For Zn4SeS3 (Amm2), a lattice parameter b of 7.834 Å is targeted, with a tolerance of 0.040 Å. The share of S replaced by Te is varied, and each setting is calculated with LDA in SIESTA. Runs could be carried out at 0, 33.3, 66.7 and 100 % and at no other setting.

Starting at 66.7 %, the calculation returns 8.101 Å. The value exceeds the target. A second setting, 33.3 %, is tried to see how the result responds. It gives 7.843 Å. This value is within the tolerance. The search ends after two runs.